Screening crystals that contain tellurium for a target band gap

The target is a band gap of 2.58 eV, within 0.06 eV. There are 12 crystals that contain tellurium to choose from. Each is calculated in turn with PBEsol0 in PySCF. The structures used here were relaxed with PBEsol before these calculations were made.

The table below gives the mean atomic mass of each candidate, which is already known.

| candidate | structure | mean atomic mass (u) |
|---|---|---|
| InCuTe2 | I-42d | 108 |
| Cd4Te3Se | P-4m2 | 114 |
| Zn2TeS | P3m1 | 73 |
| Zn4TeSe2S | P-42m | 72 |
| Zn2HgTe2Se | P3m1 | 111 |
| Pb4TeSe3 | C2/m | 149 |
| Pb2TeSe | R-3m | 155 |
| AlGaCdTe4 | I-4 | 103 |
| SrTe | rock salt | 108 |
| BaTe3 | P-42_1m | 130 |
| Ba2TeS5 | Cmm2 | 70 |
| KInTe2 | I4/mcm | 102 |

Earlier results for crystals that contain tellurium show a trend. Those with a higher mean atomic mass mostly have a smaller band gap. We use this to guide the choice.

The first candidate is InCuTe2. Its band gap comes out at 1.13 eV. Since the value is too low, we move to a lower mean atomic mass. The candidate is Ba2TeS5 (70 u), which gives 2.54 eV. This matches the target of 2.58 eV. The search stops with this crystal.